We want a crystal with an effective electron mass of 0.40 mₑ, within 0.01 mₑ, from a list of 8 crystals that contain beryllium. Method: RPBE, program: SIESTA 5.4.2, one candidate per run. From earlier calculations we already know the band gap for every candidate. Here they are:

\begin{tabular}{lrr}
\hline
candidate & structure & band gap (eV) \\
\hline
ZnBe3Te3S & R3m & 2.12 \\
BeCdSeS & P3m1 & 1.10 \\
Zn3Be3Se5S & P3m1 & 2.14 \\
ZnBe3Se3S & R3m & 2.86 \\
ZnBe3TeSe2S & Cm & 1.86 \\
ZnBe2Cd3Se5S & P3m1 & 0.81 \\
Be2HgS3 & P6\_3mc & 1.07 \\
BeCd3Se2S2 & P3m1 & 1.19 \\
\hline
\end{tabular}

Earlier work on crystals that contain beryllium suggests a rule of thumb: where the band gap is larger, the effective electron mass is mostly larger too. We follow it here.

Run 1 is BeCd3Se2S2, and the effective electron mass comes out as 0.14 mₑ. Too low, so we chose ZnBe3Se3S, with a larger band gap of 2.86 eV. It gives 0.40 mₑ. That matches 0.40 mₑ within the tolerance, so this is our crystal.